**Biaxial strain in the (0001) plane needed for RuBiO3 (R3c) to reach a target density**

The objective was a density of 9.941 g/cm³ (tolerance 0.020 g/cm³) for RuBiO3 (R3c), adjusted through the biaxial strain in the (0001) plane. Runs were done in VASP with PBEsol. Only the settings 0, +1, +2 and +3 % were available for runs.

At 0 %, the initial run yielded 10.088 g/cm³. The last result was too high. The next setting, +2 %, was chosen on the side indicated by the fact that stretching a crystal usually lowers its density. It gave 9.898 g/cm³.

The target lay between the results at 0 % and +2 %, so +1 % was run next. It gave 9.996 g/cm³. No setting met the tolerance. The target of 9.941 g/cm³ lay between the results for the neighbouring settings +1 % and +2 %, but neither result was close enough. The closest was +2 %, with 9.898 g/cm³. Linear interpolation between the two put the target at about +1.6 %.

A complete log of the runs, in order of execution, follows.

```
strain (%),density (g/cm³)
0,10.088
2,9.898
1,9.996
```